Using VASP with r2SCAN, runs at several values of the biaxial strain in the (111) plane are made until the volume per atom of BaSnO3 (cubic perovskite) is within 0.05 Å³ of 14.74 Å³. Runs are available only at the following settings: -1.5, 0, +1.5 and +3 %.

The search starts at 0 %, which gives 14.14 Å³.

Going to +1.5 % is the natural next step, because the value is too low and stretching a crystal usually gives it more volume. The run at +1.5 % gives 14.45 Å³.

Drawing a straight line through the last two results puts the target near +2.9 %. The closest setting on offer is +3 %, and it gives 14.76 Å³.

That is within the tolerance of the target, so the search ends after three runs in total.